The question here is at which biaxial strain in the (001) plane the volume per atom of ZrNbO4 (P-4m2) comes within 0.040 Å³ of 11.417 Å³. I answered it with PBE calculations in CP2K. Only the settings -2.4, -1.2, 0, +1.2 and +2.4 % are open to calculation here.

I started at -2.4 %, which gives 10.872 Å³. The current value is too low. From physics, stretching a crystal usually gives it more volume. The next setting is therefore -1.2 %, and there the value is 11.049 Å³.

A straight line through the two latest runs points to about +1.3 %. The nearest available setting is +1.2 %, where I obtained 11.436 Å³. That result lies close enough to the target of 11.417 Å³, and the search stops after three runs.